**A screen of crystals that contain iron for a chosen maximum zone-centre phonon frequency without LO shift**

Which of 14 crystals that contain iron has a maximum zone-centre phonon frequency without LO shift of 385 cm⁻¹, within 10 cm⁻¹? We calculate the maximum zone-centre phonon frequency without LO shift with MACE-MPA-0 in MACE 0.3.16, one candidate at a time. The mean atomic mass is already known for each candidate. The table lists it.

| candidate | mean atomic mass (u) |
|---|---|
| Al2Ga2Fe7 (P-6m2) | 53.12 |
| K2NaFeF6 (Fm-3m) | 27.10 |
| HfFeB (P-62m) | 81.72 |
| Ga2Fe3Ag3 (Pmmm) | 78.82 |
| AlFePdRh (Pmmm) | 73.04 |
| MnFeNi3Pt3 (P-4m2) | 109.01 |
| FeCo3Ni3Pt (P-4m2) | 75.48 |
| Fe3Pt (Cu3Au type) | 90.65 |
| Fe3NiCuPt (Pm) | 80.81 |
| MnFe7B4 (Cmm2) | 40.76 |
| TiFeSb (half-Heusler) | 75.16 |
| Li4Fe4BiAs3 (P4mm) | 57.07 |
| Fe2Ni3 (I4/mmm) | 57.55 |
| FeNi8Pt7 (Fmmm) | 118.18 |

Earlier results for crystals that contain iron show that a higher mean atomic mass mostly goes with a lower maximum zone-centre phonon frequency without LO shift. This guides the choice.

First candidate: Ga2Fe3Ag3. Result: 223 cm⁻¹.

Too low. We move to a lower mean atomic mass and pick MnFe7B4, whose mean atomic mass is 40.76 u. This gives 519 cm⁻¹.

From a straight line through the two most recent points, a mean atomic mass of about 57.99 u is expected to meet the target. Among those left, Fe2Ni3 (57.55 u) is nearest, and its result is 249 cm⁻¹.

A straight line through the last two results puts the target at a mean atomic mass of about 49.09 u. Of the remaining candidates, Al2Ga2Fe7 comes nearest (53.12 u). It gives 384 cm⁻¹.

The result is within the tolerance of the target. We have found the crystal.